Which of these 13 crystals that contain gallium has an effective electron mass of 0.45 mₑ? We accept anything within 0.02 mₑ and check candidates one by one with PBE calculations in CP2K 2026.2. The crystal structures were relaxed beforehand with PBEsol, and these calculations start from those structures. Earlier calculations give us the minimum direct gap of every candidate, as listed here:

```
candidate   structure  minimum direct gap (eV)
Al2Ga4AsP5         Cm                    1.398
Al2Ga3InN6       P31m                    2.173
Al6GaSb7        I-4m2                    0.986
AlGa5N6            Cm                    2.243
AlGaInAs3          Cm                    0.554
Sc3Ga2N5         R-3m                    1.600
Ga5SbAs2P2      I-4m2                    0.507
ScGaCu2O4       P-3m1                    1.640
Sc2Ga3InN6       P31m                    2.057
BaGa2Si2O8        P-3                    4.368
Sc2GaN3        I4/mmm                    0.477
BaGa2O4            Cc                    3.079
GaInN2           P3m1                    0.367
```

Among crystals that contain gallium, earlier results show that a larger minimum direct gap mostly comes with a larger effective electron mass. This guides which candidate we try next.

1. We start with Al2Ga4AsP5, and its effective electron mass comes out as 0.16 mₑ.
2. With the value below the target, BaGa2O4 is tried next for its larger minimum direct gap of 3.079 eV. The result is 0.36 mₑ.
3. As the result falls short of the target, BaGa2Si2O8, with a larger minimum direct gap of 4.368 eV, is calculated next and gives 0.46 mₑ.

This is the crystal we were looking for, so the search ends here.